We search among 10 crystals that contain cadmium for one whose effective hole mass equals 0.7 mₑ to within 0.1 mₑ. Each candidate is calculated in turn, using PBEsol+D3(BJ) in SIESTA 5.4.2. The table below lists, for each candidate, the minimum direct gap obtained in earlier calculations.

```
candidate          minimum direct gap (eV)
MgCd3Se2S2 (R3m)                       1.0
Li2CdSnS4 (I-42m)                      1.9
Mg2ZnCdSe4 (P3m1)                      1.5
ZnCdAsI (P3m1)                         0.4
BaCdC2O6 (R-3m)                        2.7
MgCd4Se5 (I-4m2)                       1.0
Cd3HgSe2S2 (Pmm2)                      0.5
Zn6Cd2SeS7 (Cm)                        1.7
Mg2ZnCdO4 (P3m1)                       0.9
CdH2O2 (P-3m1)                         2.1
```

Among crystals that contain cadmium, a larger minimum direct gap has mostly gone together with a larger effective hole mass in earlier results, and the search uses this to decide which candidate to try.

The search begins with BaCdC2O6, which yields 1.9 mₑ.

That result is too high, so a crystal with a smaller minimum direct gap comes next: Mg2ZnCdO4, whose minimum direct gap is 0.9 eV. It gives 1.0 mₑ.

Being above the target, the result points toward a smaller minimum direct gap, so we calculate Cd3HgSe2S2 (0.5 eV) and find 0.2 mₑ.

At this point the search comes to an end without finding the crystal it was after. Both the guiding rule and the earlier results indicate a minimum direct gap between 0.5 eV and 0.9 eV, but among the candidates not yet tried there is none whose minimum direct gap lies between these bounds. The closest of the computed values was that of Mg2ZnCdO4, namely 1.0 mₑ.